## Setting the minimum direct gap of SiGe (zinc blende) by biaxial strain in the (001) plane

For SiGe (zinc blende), the biaxial strain in the (001) plane is sought that brings the minimum direct gap to 2.02 eV, within 0.02 eV, using HSE06 calculations in VASP 6.6.1. All calculations use structures previously relaxed with PBE. Only the settings -0.75, 0, +0.75 and +1.5 % can be computed.

At 0 %, the first run yields 2.19 eV.

This is too high, and a single run does not show which way to go. A second run at -0.75 % gives 2.26 eV.

A straight line through the two latest results meets the target near +1.82 %, so the next run uses +1.5 % and gives 1.84 eV.

The linear estimate from the last two runs is about +0.54 %. The closest setting available is +0.75 %, which gives 2.02 eV.

This matches the target within the tolerance. The search ends here, after four runs.